This section looks for the strain along [010] under uniaxial stress at which the density of PtSnTe4 (P2/m) comes to 8.494 g/cm³ (to within 0.005 g/cm³). The calculations use PBE+D3(BJ) in VASP. A run may be requested at -2, -1, 0, +1 and +2 %, but not at any other setting.

The search starts at 0 %. The result there is 8.465 g/cm³.
The current value is too low. It is known that stretching a crystal usually lowers its density, so the appropriate next step is -2 %, for which the value is 8.517 g/cm³.
A straight line through the last two runs reaches the target at about -1.1 %. The nearest available setting is -1 %, which gives 8.492 g/cm³.
The result falls within the tolerance, so no further runs are needed. In all, three runs were made.